Here the task is to find the strain along [100] under uniaxial stress that brings the transverse strain of HfTi2NbO8 (Cmm2) to -0.21 %, with a tolerance of 0.05 %. The runs are done with MACE-MPA-0 in MACE 0.3.16. Keep in mind that the only settings I am able to compute are -2, -1, +1 and +2 %.

At -1 % I obtain 0.23 %.

I have a value that is too high. Because a crystal that is stretched in one direction usually shrinks across it, the next setting to try is +1 %, and it yields -0.21 %. That meets the target -0.21 % within the tolerance, and I stop.